Finding the thickness of a film with (110) faces that gives RbI (CsCl type) a chosen minimum direct gap

This search looks for the thickness of a film with (110) faces that gives RbI (CsCl type) a minimum direct gap of 4.221 eV. The tolerance is 0.006 eV. Each run uses HSE06 in VASP 6.6.1. Relaxation of the structures was done first, with PBEsol. Settings are fixed in advance. They are 9.2, 12.3, 15.4 and 18.5 Å, and runs are possible at these only.

The opening run uses 12.3 Å. It yields 4.189 eV. The result lies below the target. A second setting is needed to see the trend. At 15.4 Å, the value is 4.202 eV. The change helped but was not enough. A run further on, at 18.5 Å, gives 4.224 eV. This is within the tolerance. The search ends.